The question was what pressure brings the minimum direct gap of Ga2InAsP2 (P3m1) to 1.206 eV, give or take 0.020 eV. I searched for the answer with HSE06 in VASP. Before these calculations I had relaxed the crystal structures with r2SCAN. The settings available to me are 0, 2, 4 and 6 GPa, and nothing in between.

I began with 0 GPa, which gave 1.077 eV. The value from my first run was too low, and that run had used the last setting available in that direction. That left one side only, so I tried 4 GPa and got 1.348 eV. From a linear estimate based on the last two results, the target should lie near 1.9 GPa. I ran the closest available setting, 2 GPa, and got 1.220 eV. Close enough to the target, so I stopped here.